This memo tracks a search through 10 crystals of space group P-3m1 for a formation energy of −1.372 eV/atom, within 0.070 eV/atom. Each candidate is run separately with r2SCAN in the unnamed code.

Earlier calculations give the following mean nearest-neighbour distance for each candidate.

<table>
<tr><th>candidate</th><th>mean nearest-neighbour distance (Å)</th></tr>
<tr><td>CoCu2Ag3Sn6</td><td>2.66</td></tr>
<tr><td>Al3Ni2Rh</td><td>2.51</td></tr>
<tr><td>Zr2HfO6</td><td>2.19</td></tr>
<tr><td>VCuS2</td><td>2.47</td></tr>
<tr><td>In2O3</td><td>2.16</td></tr>
<tr><td>Ga3Ni2</td><td>2.42</td></tr>
<tr><td>TaV</td><td>2.63</td></tr>
<tr><td>MgPb2SeS2</td><td>2.86</td></tr>
<tr><td>Zr3C2N</td><td>2.32</td></tr>
<tr><td>Hg2SnS3</td><td>2.78</td></tr>
</table>

The choice is guided by earlier results for crystals of space group P-3m1, where a larger mean nearest-neighbour distance usually came with a higher formation energy. For the first candidate, CoCu2Ag3Sn6, the formation energy is 0.101 eV/atom. That is too high, so we move to a crystal with a smaller mean nearest-neighbour distance: Zr3C2N, at 2.32 Å. It gives −1.411 eV/atom. The search is done, since this crystal is the match. Total: two runs.